Goal: find the share of S replaced by Se at which the electronic permittivity of SrS (rock salt) reaches 4.76, within 0.03. Calculated with PBE in VASP 6.6.1. The available settings are 0, 25, 50, 75 and 100 %. Nothing in between can be run.

Started at 0 %. Result: 4.65. Too low at the first run, which sat at the edge of the settings. So we can only go one way. The next run uses 50 %. Result: 4.92. From a straight line through the last two results: about 20 %. Nearest setting, 25 %, gives 4.78. Close enough to 4.76. Search done after three runs.